**Finding the strain along [001] under uniaxial stress at which SrCaO4 (I422) reaches a target volume per atom**

At which strain along [001] under uniaxial stress does the volume per atom of SrCaO4 (I422) come to 12.714 Å³, within 0.010 Å³? This was determined from CHGNet 0.3.0 calculations in the chgnet package. Within this study, runs can be made at -1.5, 0, +1.5 and +3 % and at no other setting.

Our initial setting of 0 % gives 12.626 Å³. At this stage the result was too low. It is known that stretching a crystal usually gives it more volume, so +1.5 % was chosen next, giving 12.707 Å³. After two runs, the setting +1.5 % gives 12.707 Å³, which meets the target of 12.714 Å³.